For 8 crystals that contain zinc, the question is which one reaches a band gap of 1.95 eV within 0.06 eV. One candidate after another is calculated with PBEsol, using GPAW.

Values of the formation energy, taken from earlier calculations, are shown for every candidate in the table.

```
candidate	structure	formation energy (eV/atom)
Zn3PbSe2S2	Cmm2	-0.550
MgZnSeS	P4/mmm	-0.917
ZnAg2SnTe4	I-42m	-0.151
ZnAlNO	Pmc2_1	-1.512
Mn2ZnCu	P4/mmm	0.163
Zn5CdAs4	P-42m	0.089
Zn4CdS5	P3m1	-0.771
Mg2Zn2Te3S	Pm	-0.633
```

Earlier results for crystals that contain zinc show that those with a higher formation energy mostly have a smaller band gap, and this guides the choice.

As a starting point, Zn5CdAs4 is calculated, giving a band gap of 0.00 eV.

This is too low, so a crystal with a lower formation energy comes next: ZnAlNO, whose formation energy is −1.512 eV/atom. It gives 1.92 eV.

ZnAlNO meets the target with 1.92 eV, after two runs.